Finding the biaxial strain in the (0001) plane that gives V3Mn3Sn2 (P-6m2) a wanted volume per atom

The aim is to find the biaxial strain in the (0001) plane at which V3Mn3Sn2 (P-6m2) has a volume per atom of 14.34 Å³, to within 0.03 Å³. Runs are made with PET-OMat-S in UPET. The calculations are limited to -0.8, 0, +0.8 and +1.6 %, and no other settings are possible.

The first run, at 0 %, gives 14.53 Å³. So far the result is too high. From physics we know that stretching a crystal usually gives it more volume. Following that, the next run is at -0.8 %, which gives 14.36 Å³. That is within tolerance: -0.8 % gives 14.36 Å³, after two runs in all.